### Locating a crystal with a chosen lattice parameter c among crystals of space group P6_3/mcm that contain silicon

Our target is a lattice parameter c of 4.96 Å, within 0.03 Å, among 13 crystals of space group P6_3/mcm that contain silicon. Candidates are calculated one at a time with PBE in VASP. We start from the mean atomic mass, known in advance for all candidates:

| candidate | mean atomic mass (u) |
|---|---|
| Sc3V2Si3 | 40.1 |
| Zr5Si3 | 67.5 |
| Cr5Si3B | 39.4 |
| V5Si3 | 42.4 |
| Mo5Si3 | 70.5 |
| Ti5Si3 | 40.4 |
| Ru5Si3 | 73.7 |
| Nb5Si3 | 68.6 |
| Hf5Si3 | 122.1 |
| Ti3Fe2Si3 | 42.4 |
| Mn5Si3 | 44.9 |
| Ta5Si3 | 123.6 |
| Zr3Ti2Si3 | 56.7 |

Earlier work on crystals of space group P6_3/mcm that contain silicon shows that their mean atomic mass and lattice parameter c mostly rise together: a higher mean atomic mass tends to mean a larger lattice parameter c. This informs our choice.

The first candidate is Zr5Si3, with a lattice parameter c of 5.58 Å.

To bring the result down, we pick a crystal with a lower mean atomic mass, namely Cr5Si3B (39.4 u), and obtain 4.71 Å.

The last two results, joined by a straight line, suggest a mean atomic mass of about 47.5 u. Among the remaining crystals, Mn5Si3 with 44.9 u is closest. Its result is 4.78 Å.

From a linear estimate based on the last two results, the target corresponds to a mean atomic mass near 59.0 u. The closest remaining candidate is Zr3Ti2Si3 (56.7 u), which yields 5.33 Å.

At this point the search ends without a match. Going by the results so far and the rule that guided the search, the crystal we are looking for should have a mean atomic mass between 44.9 u and 56.7 u, yet none of the untried candidates falls in that range. The closest we came was Mn5Si3, with 4.78 Å.